We seek the shear strain between [100] and [010] at which the mean nearest-neighbour distance of ZrAs2 (Pnma) comes to 2.6841 Å, within 0.0040 Å. Each run is a calculation with PET-MAD-S 1.6 in UPET. Only the settings 0, +2.25, +4.5 and +6.75 % can be computed.

We begin at 0 %. The result is 2.7302 Å. The opening run sat at one end of the range of settings. Its value is too high. This leaves only the settings on one side. The search continues with +4.5 %, which yields 2.6824 Å. With this result the target is met within the tolerance. In total the search took two runs. The exact target of 2.6841 Å would lie at roughly +4.34 %, by interpolation between the runs.